## Finding the biaxial strain in the (0001) plane that gives SnPb4Se3S2 (R-3m) the right density

At what biaxial strain in the (0001) plane does SnPb4Se3S2 (R-3m) arrive at a density of 7.279 g/cm³, give or take 0.005 g/cm³? The search below answers this with CHGNet 0.3.0 calculations in the chgnet package. Because runs can only be performed at -2, -1, 0, +1 and +2 %, the question comes down to choosing among these settings.

A first calculation at 0 % yields 7.289 g/cm³. It is known that stretching a crystal usually lowers its density. Since the value found so far is too high, the search shifts accordingly to +1 %, where the result is 7.266 g/cm³. No available setting delivers the target of 7.279 g/cm³ within the tolerance. It lies between the results of the neighbouring settings 0 % and +1 %, of which 0 % is closer at 7.289 g/cm³. Drawing a straight line between those two results suggests the target would be met at around +0.4 %.